We are looking for a crystal with a volume per atom of 14.169 Å³, give or take 0.400 Å³, among 11 crystals that contain yttrium. Each candidate is calculated in turn with MACE-MPA-0, using MACE 0.3.16. Below, for each candidate, is its mean atomic mass, which is known beforehand.

```
candidate      structure  mean atomic mass (u)
YSc2Al2N5           R-3m                 30.28
Y2Be3As4           P-6m2                 56.06
YTaGe2O8           I-4m2                 45.26
RbYCr2O6          P4/mmm                 37.44
LuYHg6              R-3m                183.43
Y3Al3Ni2Pd           P-6                 63.50
Y6WO12               R-3                 47.86
YPtGe       half-Heusler                118.87
YScGa2N4            Cmmm                 41.17
YCoNi               Imma                 68.84
YScAl2O6           P-3m1                 28.38
```

For crystals that contain yttrium, earlier data show a larger volume per atom mostly accompanying a higher mean atomic mass. That trend informs which candidate comes next.

1. A first run on YTaGe2O8 returns a volume per atom of 12.298 Å³.
2. Below target, hence a candidate with a higher mean atomic mass: Y3Al3Ni2Pd, with 63.50 u, giving 19.138 Å³.
3. On a straight line through the last two results, the target would lie at a mean atomic mass of roughly 50.25 u. Among the remaining candidates Y6WO12 comes closest, with 47.86 u. It gives 14.009 Å³.

This crystal is the one sought, and the search ends.